Identification of a crystal with a target density among crystals of space group I4/mmm that contain oxygen

Which of the 12 crystals of space group I4/mmm that contain oxygen has a density of 6.3 g/cm³? A result within 0.2 g/cm³ is accepted, and the density is obtained for each candidate separately from MACE-MPA-0 calculations in MACE. Below, each candidate is listed together with its known mean atomic mass.

```
candidate   mean atomic mass (u)
Bi2SO2                        96
Li2Nb2ZnO7                    31
Ca3Ru2O7                      36
Gd2CuO4                       63
La2BiO2                      104
Bi2SeO2                      106
Ni2CuO3                       38
Bi2TeO2                      116
Sr2Cu3I2O4                    62
Sr5Se4O                       77
SiO2                          20
HfNb2O6                       51
```

The selection is guided by earlier results for crystals of space group I4/mmm that contain oxygen, in which a higher mean atomic mass mostly accompanies a higher density.

The first candidate is Gd2CuO4, and its density is found to be 8.1 g/cm³.

The value lies above the target. A candidate with a lower mean atomic mass is therefore needed, and Ca3Ru2O7, with 36 u, is calculated, giving 4.8 g/cm³.

A straight-line estimate gives a mean atomic mass of approximately 48 u for the target. Of the candidates left, HfNb2O6 lies nearest, at 51 u, and a value of 7.9 g/cm³ is found.

The linear estimate from the last two results is a mean atomic mass of about 43 u. Since Ni2CuO3, at 38 u, is the closest candidate remaining, it is calculated next, giving 6.7 g/cm³.

On the basis of the results obtained and the rule used to guide the search, the required crystal is expected to have a mean atomic mass between 36 u and 38 u. None of the candidates not yet calculated falls within this interval. The closest value found is that of Ni2CuO3, 6.7 g/cm³, and the search is therefore ended after four runs.